**Screening crystals that contain cadmium by minimum direct gap**

The aim is to find, among 12 crystals that contain cadmium, one with a minimum direct gap of 1.482 eV, give or take 0.040 eV. Candidates are calculated one by one with r2SCAN+D4 in VASP. Before these calculations, the crystal structures were relaxed with PBE. Already known for all candidates is the mean atomic mass, listed below.

```json
[
  {"candidate": "Cd2SeS", "structure": "R3m", "mean atomic mass (u)": 84.0},
  {"candidate": "MgCd2Te3", "structure": "P3m1", "mean atomic mass (u)": 105.3},
  {"candidate": "Cd2HgTe3", "structure": "I-4m2", "mean atomic mass (u)": 134.7},
  {"candidate": "CdTe", "structure": "zinc blende", "mean atomic mass (u)": 120.0},
  {"candidate": "Cd2SeS", "structure": "P3m1", "mean atomic mass (u)": 84.0},
  {"candidate": "In2CdO4", "structure": "spinel", "mean atomic mass (u)": 58.0},
  {"candidate": "CdHgC2O6", "structure": "R-3", "mean atomic mass (u)": 43.3},
  {"candidate": "CdTe", "structure": "P3_221", "mean atomic mass (u)": 120.0},
  {"candidate": "CdSe", "structure": "zinc blende", "mean atomic mass (u)": 95.7},
  {"candidate": "Cd5Te2SeS2", "structure": "I-4m2", "mean atomic mass (u)": 96.0},
  {"candidate": "BeCd2HgTe4", "structure": "Pm", "mean atomic mass (u)": 118.1},
  {"candidate": "Cd5Se2S3", "structure": "R-3m", "mean atomic mass (u)": 81.6}
]
```

Earlier results for crystals that contain cadmium show that those with a higher mean atomic mass mostly have a smaller minimum direct gap, which helps guide the choice.

The search opens with CdSe, and the result is 0.954 eV.

Below target. Next is Cd5Se2S3, chosen for its lower mean atomic mass (81.6 u), and it gives 0.578 eV.

Against the rule of thumb, Cd5Se2S3 took the result further from the target. Clearly mean atomic mass is not the whole story, and we continue. Since the value falls short, we turn to CdHgC2O6, with a lower mean atomic mass of 43.3 u. The result is 2.682 eV.

A straight line through the last two results puts the target at a mean atomic mass of about 65.1 u. Of the crystals left, In2CdO4 comes nearest, at 58.0 u, and gives 1.496 eV.

That is a match, which ends the search after four runs.